# Search over biaxial strain in the (100) plane for a wanted maximum atomic spin moment of MnFeNi2 (Imm2)

The maximum atomic spin moment of MnFeNi2 (Imm2) is to reach 2.355 μB within 0.008 μB. The biaxial strain in the (100) plane needed is found by calculations with PBEsol in VASP. The available settings are limited to -1, -0.5, 0, +0.5 and +1 %.

Run 1 at 0 %: 2.273 μB. Too low. One run does not show which way to go, so a second run at -1 %: 2.191 μB. The last two runs, joined by a straight line, put the target near +1.00 %. At +1 %, the closest setting available: 2.357 μB. The search is complete after three runs, as this result lies within tolerance.